Among 12 crystals of three elements, the workflow searches for one with a transverse speed of sound of 2.7 km/s within 0.1 km/s. The transverse speed of sound is obtained from MACE-MPA-0 calculations in MACE, one candidate at a time.

Previous calculations have determined the volume per atom of each candidate. These values are collected in the table below.

| candidate | volume per atom (Å³) |
|---|---|
| AlSbO3 (cubic perovskite) | 10.92 |
| Mn2FeCo2 (I4/mmm) | 10.85 |
| NiCu2Ag (P-3m1) | 13.40 |
| CoNi3Rh (Imm2) | 11.76 |
| GdRu3Si2 (P6/mmm) | 16.46 |
| ZrHf5N6 (P4/mmm) | 11.75 |
| NbVSi2 (Pmmm) | 14.53 |
| Co2PtRh (P3m1) | 13.30 |
| Cd3BiO8 (R-3m) | 18.76 |
| InFeCo2 (P4/mmm) | 13.48 |
| KTaO3 (cubic perovskite) | 13.10 |
| ZnFe2Se4 (spinel) | 19.15 |

For crystals of three elements, earlier results indicate that the transverse speed of sound is mostly lower where the volume per atom is larger. The search uses this to decide which candidate to try.

The search begins with CoNi3Rh, which gives 3.3 km/s. The last result exceeds the target, so NbVSi2 is calculated next, with a larger volume per atom of 14.53 Å³. It gives 3.5 km/s. The value for NbVSi2 went in the wrong direction, despite what the volume per atom suggested. The volume per atom alone does not fix the result, so the search carries on. Because the value is too high, the search turns to Cd3BiO8, which has a larger volume per atom (18.76 Å³). The calculation gives 1.7 km/s. The last two results, joined by a straight line, meet the target at a volume per atom of about 16.41 Å³. Of the remaining crystals, GdRu3Si2 (16.46 Å³) is closest. It gives 2.7 km/s. That meets the target of 2.7 km/s within the tolerance, and the search stops after four runs.